Finding the pressure at which FeNi (P4/mmm) reaches a target minimum optical phonon frequency

In this section I look for the pressure that brings the minimum optical phonon frequency of FeNi (P4/mmm) to 221 cm⁻¹, within 1 cm⁻¹, with calculations done in VASP 6.6.1 at the PBEsol level. Only the settings 0, 3, 6 and 9 GPa were available for the runs.

The first run, at 0 GPa, gives 212 cm⁻¹. A value below the target was obtained in the first run, which used a setting at one end of the range. The search is therefore continued on the one remaining side, with 6 GPa. The result is 221 cm⁻¹. This is close enough to the target of 221 cm⁻¹, so the search ended after two runs.